Target: a band gap of 2.6 eV, within 0.1 eV. Candidates: 14 crystals that contain scandium. I calculate them one by one with PBE, in CP2K.

From previous calculations, the candidates have the following volumes per atom:

| candidate | volume per atom (Å³) |
|---|---|
| ScH2F (P4/mmm) | 15.3 |
| Sc3InN4 (Cmmm) | 11.9 |
| ScBiSb2Te4Se2 (Pm) | 33.3 |
| ScGaO3 (P6_3/mmc) | 11.4 |
| Sc2InN3 (P3m1) | 15.2 |
| ScAlP2 (R-3m) | 17.6 |
| ScCuTe2 (R-3m) | 24.8 |
| Sc2Sn2Se5 (Cm) | 26.8 |
| ScSbO4 (Cmmm) | 12.5 |
| RbScCdN2 (P-4m2) | 21.9 |
| ScS (rock salt) | 17.6 |
| ScBiO3 (I4/mcm) | 13.5 |
| ScAuGe (P6_3mc) | 19.0 |
| KScTeS (R3m) | 27.8 |

Among crystals that contain scandium, a larger volume per atom has mostly gone with a smaller band gap in earlier results. This guides my choice.

I start with ScBiSb2Te4Se2. Its band gap comes out at 0.7 eV.

Below target. The next choice is ScAlP2, with a smaller volume per atom of 17.6 Å³, giving 0.0 eV.

ScAlP2 went the wrong way, contrary to the rule of thumb. The volume per atom does not decide everything. The search goes on. Since the result lies below the target, the next candidate has a smaller volume per atom. It is ScGaO3, at 11.4 Å³, and it gives 2.6 eV.

The search ends with ScGaO3: 2.6 eV.